# Searching crystals with the bcc structure for a target Fermi velocity

For 12 crystals with the bcc structure, revPBE calculations in GPAW determine the Fermi velocity one crystal at a time until one matches 13.800 ×10⁵ m/s within 0.400 ×10⁵ m/s.

Earlier calculations give the mean nearest-neighbour distance of each candidate, listed below.

```
candidate  mean nearest-neighbour distance (Å)
Sb                                        3.29
Ta                                        2.89
Mo                                        2.74
Al                                        2.81
Mn                                        2.44
Nb                                        2.88
Ru                                        2.65
Ti                                        2.84
Pt                                        2.75
Fe                                        2.48
V                                         2.62
Au                                        2.89
```

Earlier results for crystals with the bcc structure show that those with a larger mean nearest-neighbour distance mostly have a higher Fermi velocity. This guides the choice among the candidates.

For Pt, the first candidate, the calculation yields 6.561 ×10⁵ m/s. To raise the value, the next candidate is Sb, with a larger mean nearest-neighbour distance of 3.29 Å. It gives 13.893 ×10⁵ m/s. This is the crystal the search looks for, so the search stops.